## On the biaxial strain in the (001) plane required for a given mean nearest-neighbour distance of CdCu2SnSe4 (I-42m)

I searched for the biaxial strain in the (001) plane that gives CdCu2SnSe4 (I-42m) a mean nearest-neighbour distance of 2.520 Å, accepting a deviation of 0.001 Å. All runs used PBE with CP2K. Runs are possible at 0, +1, +2 and +3 % and at no other settings.

At 0 %, the calculation gives 2.512 Å.

At this point the result is too low. It is known that stretching a crystal usually moves its atoms apart, so the search moves to +1 %. This gives 2.519 Å.

With the result inside the tolerance, the search stops at this point.